Search for a chosen bulk modulus among crystals that contain hydrogen

A bulk modulus of 168.89 GPa, within 6.00 GPa, is sought among 17 crystals that contain hydrogen. Candidates are calculated one after another with PET-OMat-S in UPET 0.3.1.

Earlier calculations provide the volume per atom of all candidates. They are collected in the table below.

```
candidate             structure  volume per atom (Å³)
SrCaLi2H6                P4/mmm                  10.3
SrSbH                       R3m                  26.8
NaTaH3O                     P-1                  11.7
VH2                    fluorite                   6.2
LiIn2H6                    P321                  12.0
Mg3PH3                    Pm-3m                  16.0
VAlHN2                    P-6m2                   9.0
LaNdH6                     R-3m                  10.4
Al3GaH12                   R-3m                  11.9
Ni2PbAs2H2O10              C2/m                  11.5
KTiH3          cubic perovskite                  12.9
Cr2PbAs2H2O10              C2/m                  12.0
ScCrH2                     Pmmm                  10.1
AlH3                      Fd-3m                  11.7
YH3                   ReO3 type                  19.3
LiNi2Ag3H4                 Amm2                  10.3
BaYSiH                    P-6m2                  25.2
```

Earlier results for crystals that contain hydrogen suggest a rule. A larger volume per atom mostly comes with a lower bulk modulus. Candidates were chosen with this in mind. First, BaYSiH is tried. It gives a bulk modulus of 41.94 GPa. The result is too low. The next crystal, SrCaLi2H6, has a smaller volume per atom of 10.3 Å³. It yields 43.75 GPa. The value is too low. The search moves to a smaller volume per atom. VH2, with 6.2 Å³, gives 171.90 GPa. The crystal meets the condition. The search took three runs.